### Matching a target electron affinity in Li2Te (antifluorite) by varying the thickness of a film with (111) faces

The question here is at which thickness of a film with (111) faces the electron affinity of Li2Te (antifluorite) reaches 1.683 eV, within 0.010 eV. We answer it with PBEsol calculations in VASP. The available settings for this search are 3.7, 7.4, 11.2 and 14.9 Å, so the answer has to be taken from these alone.

The initial setting is 3.7 Å, and it gives 1.604 eV. Since the value from the first run is too low and that run already used the end of the range, every remaining candidate lies on one side. The next candidate, 11.2 Å, gives 1.815 eV. The target lies between the results at 3.7 Å and 11.2 Å, so the next run is at 7.4 Å, between them. It gives 1.677 eV. Since this matches the target of 1.683 eV within the tolerance, no further runs are needed.

The table below lists all runs described above, in the order in which they were made.

```json
[
  {"thickness (Å)": 3.7, "electron affinity (eV)": 1.604},
  {"thickness (Å)": 11.2, "electron affinity (eV)": 1.815},
  {"thickness (Å)": 7.4, "electron affinity (eV)": 1.677}
]
```